The question is which of 12 point defects in crystals that contain titanium has a defect formation energy of 1.414 eV, within 0.200 eV. The defect formation energy is calculated with PBE in VASP, for one candidate at a time.

Below, the outward shift of the neighbours of each candidate is given. All values stem from earlier calculations.

```
candidate,crystal structure,defect,mean outward shift of neighbours (Å)
TiMoC,P3m1,"Ti-on-Mo antisite, cell of 27 atoms",0.008
TiPbSO2,P4mm,"Pb vacancy, cell of 29 atoms",0.159
TiTaSi2,R-3m,"Si vacancy, cell of 27 atoms",0.034
ScTi3N4,Pm-3m,"N vacancy (next to 2 Sc and 4 Ti), cell of 31 atoms",0.085
Hf4TiCN4,R3m,"C-on-N antisite (site 3 of 4), cell of 30 atoms",-0.018
BaTiO3,P4mm,"O vacancy (next to 2 Ti), cell of 29 atoms",0.111
Hf2TiVO8,P2/m,"Hf vacancy, cell of 23 atoms",0.152
TiVO4,Cmmm,"O vacancy (next to 1 Ti and 2 V), cell of 23 atoms",0.341
ZrTi2H3,Ama2,"Ti-on-Zr antisite, cell of 24 atoms",-0.116
TiAl5CoMo,P4/mmm,"Al vacancy (next to 8 Al and 4 Mo), cell of 31 atoms",-0.040
TiSiO4,Cmmm,"Si-on-Ti antisite, −2% biaxial strain in the (001) plane, cell of 24 atoms",-0.106
Zr2TiPtSi4,Pm,"Ti-on-Zr antisite (site 2 of 2), cell of 32 atoms",-0.067
```

The choice is guided by earlier results. For point defects in crystals that contain titanium, those with a larger outward shift of the neighbours mostly show a higher defect formation energy.

First, the Hf vacancy in Hf2TiVO8 is calculated. The result is 12.069 eV. This lies above the target. A crystal with a smaller outward shift of the neighbours is tried next: the Ti-on-Zr antisite in ZrTi2H3, at -0.116 Å. The result is 0.144 eV. By a linear estimate, the target needs an outward shift of the neighbours of about -0.087 Å. Among the remaining crystals, the Si-on-Ti antisite in TiSiO4 is closest (-0.106 Å). It gives 1.391 eV. The search ends with the Si-on-Ti antisite in TiSiO4. Its value, 1.391 eV, lies within the tolerance. It took three runs.